Search over strain along [010] under uniaxial stress for a set density of Ba3HfTi2O9 (Pmm2)

The question is which strain along [010] under uniaxial stress brings the density of Ba3HfTi2O9 (Pmm2) to 6.784 g/cm³, within 0.004 g/cm³. Calculations with r2SCAN in VASP 6.6.1 answer it. Runs are possible only at -1.6, -0.8, 0, +0.8 and +1.6 %.

Starting at 0 % yields 6.806 g/cm³. So far the result is too high. Since stretching a crystal usually lowers its density, the next setting is +0.8 %. It gave 6.783 g/cm³. The result lies within the tolerance. No further runs are needed. An interpolation between the runs places an exact 6.784 g/cm³ at about +0.765 %.